The aim is to identify, among 11 crystals that contain magnesium, one with a minimum direct gap of 6.1 eV within 0.2 eV, and to this end the candidates are calculated one at a time with G0W0@r2SCAN in VASP. Before these calculations were carried out, the crystal structures had been relaxed with a different method, r2SCAN.

The mean atomic mass of each candidate is already known and is listed in the table below.

| candidate | structure | mean atomic mass (u) |
|---|---|---|
| MgO | zinc blende | 20.15 |
| Mg2ZrTiO6 | P4/mmm | 28.37 |
| MgTe | P4_2/mnm | 75.95 |
| MgTe | zinc blende | 75.95 |
| MgS | P4_2/mnm | 28.18 |
| MgO | CsCl type | 20.15 |
| MgZn2O3 | P3m1 | 33.84 |
| CaMg3Se4 | Cm | 53.61 |
| MgZn3S4 | P3m1 | 43.59 |
| Mg2ZnCdO4 | P3m1 | 36.30 |
| CaMgC2O6 | R-3 | 18.44 |

Previous results for crystals that contain magnesium suggest an opposing trend: where the mean atomic mass is higher, the minimum direct gap is mostly smaller, and the search draws on this. The search begins with MgTe (zinc blende), whose minimum direct gap comes out as 4.0 eV. Since this is too low, a crystal with a lower mean atomic mass is taken next: MgZn3S4, with a mean atomic mass of 43.59 u, which gives 3.8 eV. Contrary to what the rule of thumb suggests, the value for MgZn3S4 lies further from the target, and the mean atomic mass clearly does not account for everything. The search proceeds nonetheless. Because the value is below the target, MgO (zinc blende) is tried next, since its mean atomic mass of 20.15 u is lower. It returns 6.1 eV. This crystal thus meets the target of 6.1 eV, which concludes the search.